## Choosing the pressure for a wanted density of InBSbAs (Pmm2)

Target: a density of 6.4 g/cm³ for InBSbAs (Pmm2), within 0.1 g/cm³. The pressure is varied in PBEsol runs with VASP. Runs are possible only at 0, 1.5, 3 and 4.5 GPa.

A first run at 0 GPa yields 6.0 g/cm³. Pressure raises the density. With the current value too low, the next setting is 1.5 GPa, which yields 6.1 g/cm³. The step helped but was too small, so 3 GPa is tried next and gives 6.2 g/cm³. The last step moved toward the target but fell short, so the next run is at 4.5 GPa, further on. It gives 6.4 g/cm³. The result is within tolerance, which ends the search after four runs.